Finding a target mean nearest-neighbour distance for LiAlO2 (R-3m) by varying the biaxial strain in the (0001) plane

We want to find the biaxial strain in the (0001) plane at which LiAlO2 (R-3m) has a mean nearest-neighbour distance of 1.953 Å, allowing 0.001 Å either way. Each run is a calculation with PBEsol in VASP. Runs are available at -0.75, 0, +0.75 and +1.5 % and at no other settings.

Starting at 0 %, the calculation returns 1.962 Å.

The value so far is too high. We know that stretching a crystal usually moves its atoms apart, so the next setting to try is −0.75 %. It gives 1.953 Å.

This result is close enough to the target, so the search stops after two runs.